Which biaxial strain in the (100) plane gives HfTiAg (I4mm) a density of 9.87 g/cm³, within 0.01 g/cm³? We find out by calculation with PET-MAD-S 1.6 in UPET 0.3.1. Runs are available only at -1, -0.5, 0, +0.5 and +1 %.

The starting point is 0 %. There the value is 9.82 g/cm³. So far the value is too low. We know that stretching a crystal usually lowers its density. The search therefore moves to -0.5 %. The result is 9.87 g/cm³. The result is close enough to 9.87 g/cm³. The search is complete after two runs.